### Searching crystals that contain germanium for a target band gap

We search 11 crystals that contain germanium for a band gap of 3.007 eV within 0.100 eV, calculating each candidate separately with B3LYP in VASP. All structures use geometries that r2SCAN relaxed beforehand. We already know the mean atomic mass of every candidate, as the following table shows.

| candidate | structure | mean atomic mass (u) |
|---|---|---|
| SiGeO4 | P2_1 | 27.45 |
| ZnAu2GeTe2Se2 | P1 | 118.14 |
| GeO2 | P6_222 | 34.88 |
| Zr2TiGeO8 | Cm | 35.91 |
| Li2ZnGeTe2Se2 | P1 | 70.63 |
| Cd2SiGeAs4 | I-4 | 78.15 |
| Zn2SiGeN4 | Pc | 35.94 |
| Ti2GeSnO8 | P3 | 34.59 |
| ScGe3H3O6 | R3m | 27.84 |
| TiGeO4 | P312 | 30.75 |
| Zn2SiGeP4 | Pc | 44.42 |

For crystals that contain germanium, earlier results link a higher mean atomic mass to a smaller band gap in most cases, and the choice of the next candidate follows this trend. The search begins with Zn2SiGeP4, which gives 2.359 eV. Too low, so we choose Ti2GeSnO8, whose mean atomic mass is lower at 34.59 u. Its result is 5.615 eV. The last two results, joined by a straight line, point to a mean atomic mass of about 42.46 u. Of the candidates left, Zn2SiGeN4 lies closest with 35.94 u. It gives 4.613 eV. The results so far and the search rule suggest that the wanted crystal should have a mean atomic mass between 35.94 u and 44.42 u. No untried candidate falls in this range, so the search stops here. Across three runs, the closest value is 2.359 eV, for Zn2SiGeP4.